The aim is to find the biaxial strain in the (0001) plane at which the density of AlAgS2 (P6_3/mmc) reaches 4.204 g/cm³, within 0.010 g/cm³. Calculations with r2SCAN in the unnamed code are used to answer this. Calculations are available only at the settings 0, +1, +2 and +3 %.

At +2 %, the first calculation yields 4.062 g/cm³. The value so far is too low. Since stretching a crystal usually lowers its density, the next run used +1 %, which gave 4.131 g/cm³.

A linear estimate from the last two results places the target near -0.1 %. The closest setting that can be used is 0 %, and it yields 4.203 g/cm³. The result falls within the tolerance, which ends the search after three runs.

For reference, the runs described above are given below in the order in which they were made.

```
strain (%)  density (g/cm³)
2                     4.062
1                     4.131
0                     4.203
```